Using r2SCAN+rVV10 in VASP 6.6.1, the degree of spin polarisation near the Fermi level is calculated for one candidate after another, in order to find which of 8 crystals of space group P4/mmm reaches 47.5 % within 2.0 %. The crystal structures had been relaxed with r2SCAN before these calculations.

For each candidate, the already known mean atomic mass is listed below.

<table>
<tr><th>candidate</th><th>mean atomic mass (u)</th></tr>
<tr><td>Ba2TaFeO6</td><td>61</td></tr>
<tr><td>Ca2ZrRuO6</td><td>37</td></tr>
<tr><td>Mn2AlCo4Ge</td><td>56</td></tr>
<tr><td>Al4CoPtRh2</td><td>71</td></tr>
<tr><td>Sr2ZrRuO6</td><td>46</td></tr>
<tr><td>Ba2ZrRuO6</td><td>56</td></tr>
<tr><td>LaTiAl2O6</td><td>34</td></tr>
<tr><td>BaSrRu2O6</td><td>52</td></tr>
</table>

The choice is guided by earlier results for crystals of space group P4/mmm: where the mean atomic mass is higher, the degree of spin polarisation near the Fermi level mostly takes a smaller value.

For Sr2ZrRuO6, the first candidate, the calculation gives 87.0 %. To lower the result, the search moves to a higher mean atomic mass: Al4CoPtRh2, with 71 u, gives 34.3 %. The last two results, joined by a straight line, point to a mean atomic mass of about 65 u. The nearest candidate left is Ba2TaFeO6 (61 u), which gives 71.0 %. The search therefore ends without a match. On the evidence of the results so far and the rule that guided the search, the wanted crystal should have a mean atomic mass between 61 u and 71 u, yet none of the untried candidates falls within that interval. The closest value obtained was that of Al4CoPtRh2, at 34.3 %.